# Looking through crystals that contain magnesium for the right minimum direct gap

Here is the search for a minimum direct gap of 1.7 eV, within 0.1 eV, among 10 crystals that contain magnesium. Each candidate was calculated in turn with RPBE in SIESTA 5.4.2. For the geometries, I used structures relaxed with PBE.

The table gives the mean atomic mass, known beforehand, for each candidate.

| candidate | structure | mean atomic mass (u) |
|---|---|---|
| Mg2Zn2HgTe5 | R3m | 101.80 |
| Mg2Cd2HgSe5 | P3m1 | 86.89 |
| MgZnSiGeO6 | R3 | 28.64 |
| MgTi2O5 | Cmcm | 25.00 |
| Mg2GeSnO6 | R3 | 33.59 |
| MgZn6O7 | Cm | 37.76 |
| MgTiO3 | R-3 | 24.03 |
| Mg5CdO6 | P2/m | 27.49 |
| Mg2ZnCd4S7 | R-3m | 56.29 |
| Mg5HgO6 | P2/m | 34.84 |

Among crystals that contain magnesium, a higher mean atomic mass has mostly gone with a smaller minimum direct gap in earlier results. That steered which candidate I picked next. The first candidate was Mg2ZnCd4S7, and its minimum direct gap came out as 0.8 eV. Since the result was too low, I moved to a crystal with a lower mean atomic mass, Mg5HgO6 (34.84 u), and got 1.7 eV. This one fits, and the search ended after two runs.